The task is to find, among 13 crystals of space group Cm that contain nitrogen, a crystal with a density of 5.547 g/cm³, within 0.100 g/cm³. We calculate the density for one candidate after another, with PBE in VASP 6.6.1. We already know the mean atomic mass of each crystal, and the table gives these values.

| candidate | mean atomic mass (u) |
|---|---|
| Al3In5N8 | 48 |
| ScAlInN3 | 38 |
| AlGa5N6 | 38 |
| AlGa4N5 | 38 |
| AlGaIn3As3N2 | 69 |
| HfTi5CN5 | 42 |
| GaIn3N4 | 59 |
| Ti2InCN2 | 42 |
| Al4In4P7N | 50 |
| TiSiSN2 | 27 |
| ScAl4GaIn2N8 | 35 |
| Zr2Hf4C3N3 | 81 |
| AlGa6As5N2 | 61 |

In earlier results for crystals of space group Cm that contain nitrogen, crystals whose mean atomic mass is higher mostly have a density that is higher. This gives us a reasonable order in which to try the candidates. We start the search with Al4In4P7N and obtain 3.755 g/cm³. The result is below the target. We therefore choose a candidate with a higher mean atomic mass, namely AlGa6As5N2 at 61 u, and obtain 5.125 g/cm³. This is too low, so we turn to a crystal with a higher mean atomic mass: AlGaIn3As3N2, whose mean atomic mass is 69 u. It gives 5.537 g/cm³. With this, the target of 5.547 g/cm³ is met, and the search among the crystals ends.